The aim is to find, among 10 sheets that contain sulfur, one with an electron affinity of 3.7 eV, within 0.1 eV. Candidates are calculated one by one with PBE+D3(BJ) in CP2K 2026.2. Earlier calculations give the band gap of each candidate:

```
candidate                           form  band gap (eV)
InS         turned 180°, S over a hollow           1.35
GaS                             3 layers           1.87
Bi2S3                           2 layers           0.68
Ga2SeS                          2 layers           1.72
CaBiS2F                         2 layers           0.49
Bi2S2O                          2 layers           0.68
Sn2Se3S                     single layer           0.75
Al8Te2Se5S                  single layer           1.84
In2S3        parallel, S over a deeper S           0.83
Ga8Se7S                     single layer           2.04
```

In earlier results for sheets that contain sulfur, the electron affinity is mostly smaller when the band gap is larger. This is used to choose the next candidate. First calculated: Sn2Se3S, at 5.3 eV. To bring the value down, Ga8Se7S is taken next, with a larger band gap of 2.04 eV. It gives 3.8 eV. The target value 3.7 eV is met by this crystal, and the search stops.